# Which of the crystals of three elements has the wanted longitudinal speed of sound?

Which of 15 crystals of three elements has a longitudinal speed of sound of 5.216 km/s, within 0.200 km/s? We calculate the longitudinal speed of sound with PET-OMat-S in UPET, one candidate at a time.

We already know the volume per atom of each candidate from previous calculations. The values are as follows.

```json
[
  {"candidate": "Al5As2P3", "structure": "Cm", "volume per atom (Å³)": 21.9},
  {"candidate": "Ni3Ag3Sn2", "structure": "Pmm2", "volume per atom (Å³)": 16.0},
  {"candidate": "Co9RhIr2", "structure": "P-62m", "volume per atom (Å³)": 12.0},
  {"candidate": "TaVNi6", "structure": "Pmm2", "volume per atom (Å³)": 11.7},
  {"candidate": "Mg6AuSb", "structure": "Amm2", "volume per atom (Å³)": 22.1},
  {"candidate": "TiSi3C4", "structure": "P3m1", "volume per atom (Å³)": 11.2},
  {"candidate": "VZnNi", "structure": "Imm2", "volume per atom (Å³)": 12.5},
  {"candidate": "Li4MgBi3", "structure": "I4/mmm", "volume per atom (Å³)": 23.1},
  {"candidate": "NiIr2Si6", "structure": "I4/mmm", "volume per atom (Å³)": 14.8},
  {"candidate": "MnFe2Co", "structure": "R-3m", "volume per atom (Å³)": 10.5},
  {"candidate": "NaHgCl2", "structure": "P4/mmm", "volume per atom (Å³)": 26.0},
  {"candidate": "TiTaC", "structure": "P3m1", "volume per atom (Å³)": 13.5},
  {"candidate": "MgZnSe2", "structure": "I-42d", "volume per atom (Å³)": 25.3},
  {"candidate": "Au2GeSe3", "structure": "Imm2", "volume per atom (Å³)": 26.2},
  {"candidate": "GaIn3S6", "structure": "R3", "volume per atom (Å³)": 21.8}
]
```

Earlier results for crystals of three elements show that those with a larger volume per atom mostly have a lower longitudinal speed of sound. We use this to guide the choice.

First we calculate GaIn3S6, which gives a longitudinal speed of sound of 4.697 km/s. We need a higher value, so we choose NiIr2Si6, with a smaller volume per atom of 14.8 Å³. Its result is 5.325 km/s. So this is the crystal we want. The search takes two runs in total.